# Screening crystals of space group Pmm2 that contain phosphorus by formation energy

PBEsol calculations in the unnamed plane-wave code are run on 10 crystals of space group Pmm2 that contain phosphorus, one at a time, until one shows a formation energy of -0.14 eV/atom within 0.01 eV/atom.

The table lists the volume per atom of each candidate, taken from earlier calculations.

```
candidate       volume per atom (Å³)
Ta2NbPSe10                     25.12
GaIn5BiP5                      26.23
AlGaPN                         15.07
Ga2In2AsP3                     23.28
AlGa3Sb3P                      26.33
In4SbAsP2                      28.22
Sr2InPS6                       23.51
Al3InSbAsP2                    24.23
Al2In4AsP5                     24.02
Ga3In3Sb2As2P2                 26.34
```

In earlier results on crystals of space group Pmm2 that contain phosphorus, the formation energy was mostly higher for those with a larger volume per atom. This trend guides the choice. Ga2In2AsP3 is calculated first and gives -0.27 eV/atom. This is too low, so the next candidate has a larger volume per atom: Ta2NbPSe10, at 25.12 Å³. It gives -0.20 eV/atom. The last two results, joined by a straight line, point to a volume per atom of roughly 26.70 Å³. Among those left, Ga3In3Sb2As2P2 is closest at 26.34 Å³, and its result is -0.16 eV/atom. The value is too low. Moving to a larger volume per atom, we take In4SbAsP2, whose volume per atom is 28.22 Å³, and obtain -0.14 eV/atom. That matches the target of -0.14 eV/atom, and the search among the crystals stops here.